Among 17 crystals of three elements, we look for one with a volume per atom of 31.092 Å³ within 0.800 Å³, calculating candidates one at a time with PET-MAD-S 1.6 in UPET. The known mean atomic mass of the candidates is as follows:

| candidate | mean atomic mass (u) |
|---|---|
| CaPd2Si2 (Fmmm) | 61.8 |
| In4Sb3As (P-43m) | 112.4 |
| TaMo3C4 (Pm-3m) | 64.6 |
| Mg2GaTl (F-43m) | 80.7 |
| Nb4AsP3 (C2) | 67.4 |
| V2SiC (R-3m) | 35.5 |
| TiSnO3 (P2_1/m) | 42.9 |
| ZnMoO4 (I4_1/a) | 37.6 |
| Al4Sb3As (P-43m) | 68.5 |
| Li2MgCd (Heusler) | 37.6 |
| Hf3Ti4N7 (R-3m) | 58.9 |
| NbGaBr6 (R-3) | 80.3 |
| ZrHfO4 (Pmmn) | 55.6 |
| ZnCdSi (P-6m2) | 68.6 |
| CdSO4 (I-4) | 34.7 |
| CaMg2As2 (P-3m1) | 47.7 |
| Zr2AlSb3 (P-4m2) | 95.8 |

Since earlier results for crystals of three elements show that a higher mean atomic mass mostly goes with a larger volume per atom, the choice follows this trend. For the first candidate, CdSO4, the volume per atom is 17.150 Å³. Since the result is too low, we turn to a higher mean atomic mass and take NbGaBr6 (80.3 u). It gives 31.477 Å³. The search therefore ends here, with this crystal as the one sought.